**Searching crystals with the Heusler structure that contain indium for a wanted degree of spin polarisation near the Fermi level**

The goal is a degree of spin polarisation near the Fermi level of 85.3 %, within 2.0 %. The candidates are 8 crystals with the Heusler structure that contain indium. We calculate them one after the other with PBEsol, using the unnamed code. Here is the volume per atom for each candidate, taken from earlier calculations.

| candidate | volume per atom (Å³) |
|---|---|
| MnInNi2 | 13.2 |
| Li2TmIn | 20.3 |
| TmInAg2 | 20.5 |
| TmInCu2 | 17.4 |
| TmInAu2 | 20.4 |
| InFeCo2 | 12.7 |
| TmInFe2 | 16.3 |
| MnInPd2 | 15.7 |

We use a trend from earlier results. In crystals with the Heusler structure that contain indium, a larger volume per atom usually comes with a higher degree of spin polarisation near the Fermi level.

First we calculate InFeCo2. Its degree of spin polarisation near the Fermi level is 22.2 %. Too low. We move to a larger volume per atom and choose Li2TmIn, whose volume per atom is 20.3 Å³. The result is 84.8 %. This matches the target of 85.3 %. The search ends here.